Which of these 12 crystals that contain tantalum has an elastic constant C44 of 45.2 GPa, within 5.0 GPa? We find out by calculating one candidate after another with PET-MAD-S 1.6 in UPET. Here is the formation energy of each candidate, known from earlier calculations:

| candidate | structure | formation energy (eV/atom) |
|---|---|---|
| TaNb2C3 | P-3m1 | -0.71 |
| TaMoC2 | P-6m2 | -0.29 |
| HfTa2N3 | P-3m1 | -1.31 |
| TaNb2Ru9 | P4/mmm | -0.16 |
| TaSi2Ge2C | P3m1 | 0.23 |
| TaAl2WN4 | P3m1 | -0.95 |
| TaNb2Mo3 | P4/mmm | -0.13 |
| Ta2Nb2WC5 | R-3m | -0.53 |
| TaWC | P3m1 | -0.39 |
| Ti2Ta3C5 | I4/mmm | -0.89 |
| Ta2NbN3 | P-6 | -1.30 |
| ZrTaN2 | P-6m2 | -1.64 |

For crystals that contain tantalum, earlier results point one way: a higher formation energy mostly comes with a lower elastic constant C44. The choice of candidate follows this.

First candidate: TaMoC2 (P-6m2). Its elastic constant C44 comes out at 122.7 GPa. Too high, so we go to a higher formation energy: TaSi2Ge2C (0.23 eV/atom), which gives 34.3 GPa. The result is below the target, so we move to a lower formation energy. TaNb2Mo3 has -0.13 eV/atom and gives 54.8 GPa. So this is where the search stops. Going by the results so far and the rule we used to pick candidates, the crystal we want should have a formation energy between -0.13 eV/atom and 0.23 eV/atom. None of the untried candidates falls in that range. The closest we got was TaNb2Mo3's, at 54.8 GPa.